The aim of this search is the biaxial strain in the (100) plane that brings the mean nearest-neighbour distance of Al2SiO5 (Pnma) to 1.689 Å within 0.001 Å. All runs use PBEsol in VASP 6.6.1. I can only run calculations at the following settings: -0.8, 0, +0.8 and +1.6 %.

I started at +1.6 %, which gives 1.692 Å. The value so far was too high. Since stretching a crystal usually moves its atoms apart, I moved to 0 %, on the side this points to, and obtained 1.685 Å. On a linear estimate through the last two runs, the target lies at about +0.91 %. I used +0.8 %, the nearest available, and obtained 1.689 Å. That is close enough to the target of 1.689 Å, and the search ends here.